At which biaxial strain in the (0001) plane does the birefringence of KAgBr2 (P-3m1) reach -0.086, to within 0.001? Calculations with PBEsol in VASP are used to find out. A run may be requested at -1.5, -0.75, 0, +0.75 and +1.5 %, but not at any other setting.

The first run, at 0 %, gives -0.099. This is below the target. With only one result, the direction is not yet known, so a second run at +1.5 % is needed. It yields -0.112. The last two points, joined by a straight line, reach the target at about -1.50 %. The closest available setting, -1.5 %, gives -0.086. The result falls within the tolerance, so no further runs are needed. In all, three runs were made.